We looked for the thickness of a film with (100) faces at which NbW (Cmmm) has a mean nearest-neighbour distance of 2.7078 Å, to within 0.0030 Å, using WC in SIESTA 5.4.2. Only the settings 6.4, 8, 9.6 and 11.2 Å were available for the runs.

At 8 Å, the first calculation gave 2.6784 Å. The value fell short of the target. To find the direction, we added a run at 9.6 Å and obtained 2.7013 Å. The change was in the right direction and not large enough, so the next run went further, to 11.2 Å, giving 2.7078 Å. This was within the tolerance, so the search ended after three runs.

Below, the runs described so far are listed in the order they were carried out.

| thickness (Å) | mean nearest-neighbour distance (Å) |
|---|---|
| 8 | 2.6784 |
| 9.6 | 2.7013 |
| 11.2 | 2.7078 |